The target is a mean nearest-neighbour distance of 1.99 Å for LiH (rock salt), within 0.02 Å. The setting to vary is share of Li replaced by Na. Each run uses PBEsol in the unnamed code. The settings at which a calculation may be performed are restricted to 0, 25, 50, 75 and 100 %.

Start at 100 %. The result is 2.40 Å.

The first value was too high. It came from a setting at the end of the range. Every other setting lies on the same side. We try 50 % and get 2.23 Å.

The value moved toward the target. It did not reach it. A run at 0 %, further in the same direction, gives 1.99 Å.

This is within the tolerance. The search ends here.